For MnCdFePb (P4mm), the pressure that brings the Fermi velocity to 2.74 ×10⁵ m/s within 0.01 ×10⁵ m/s was sought through calculations with PBEsol in GPAW. The settings available for the runs are limited to 0, 1.5, 3, 4.5 and 6 GPa.

The calculation at 0 GPa, the first of the series, gave 2.68 ×10⁵ m/s.

Since the first run, at the outermost setting, gave too low a value, only one direction was left open. Accordingly, 1.5 GPa was examined next, and 2.71 ×10⁵ m/s was obtained.

A straight line through the last two runs reaches the target at about 3.0 GPa. The nearest available setting, 3 GPa, gave 2.74 ×10⁵ m/s.

This lies within the tolerance, and the search was ended after three runs.

A complete list of the runs, arranged in order of execution, is given in the following table.

| pressure (GPa) | mean Fermi velocity (×10⁵ m/s) |
|---|---|
| 0 | 2.68 |
| 1.5 | 2.71 |
| 3 | 2.74 |